## Control of mean nearest-neighbour distance in CdSiN2 (R3m) by thickness of a film with (11-20) faces

We seek the thickness of a film with (11-20) faces for which the calculated mean nearest-neighbour distance of CdSiN2 (R3m) equals 1.826 Å within 0.001 Å. All runs use MACE-MPA-0 in MACE. Calculations are available only at the following settings: 4.8, 6.3, 7.9 and 9.5 Å.

We begin at 9.5 Å, which yields 1.841 Å.
An extreme setting was used first, and the value it produced is above the target. Because no setting lies further out, the search proceeds inward to 7.9 Å, which gives 1.839 Å.
The value moved toward the target without reaching it, so we continue to 6.3 Å. The result is 1.827 Å.
This meets the target of 1.826 Å within the tolerance. The search is complete.